Among 15 single layers, which one reaches an electron affinity of 2.9 eV, to within 0.2 eV? Candidates are calculated one by one with PBE0@PBE in GPAW. All structures had first been relaxed using r2SCAN+D3(BJ).

Earlier calculations provide the band gap for all candidates, listed here.

| candidate | band gap (eV) |
|---|---|
| Hf3Se5S | 2.23 |
| WMoS4 | 2.98 |
| Ge2CO2 | 3.86 |
| BiClO | 4.47 |
| Bi2Sb2Te5S | 1.66 |
| AlHO2 | 6.54 |
| ZnCdBr2Cl2 | 5.54 |
| Hf2Se3S | 2.15 |
| ZrSn3S8 | 2.50 |
| MgH2O2 | 5.64 |
| Hf2SeS3 | 2.50 |
| Bi3SbTe6 | 1.91 |
| BiBr3 | 4.49 |
| SbAsI6 | 3.37 |
| As2Se3 | 3.31 |

Earlier results for single layers show that those with a larger band gap mostly have a smaller electron affinity. This guides the choice of the next candidate.

The calculation for BiBr3, the first candidate, gives 3.6 eV.

Since the value is too high, a larger band gap is needed. MgH2O2 has 5.64 eV and gives 0.6 eV.

That is too low, so the next candidate should have a smaller band gap: ZnCdBr2Cl2, with 5.54 eV. It gives 2.9 eV.

With this, the crystal that meets the target of 2.9 eV is found, and the search ends.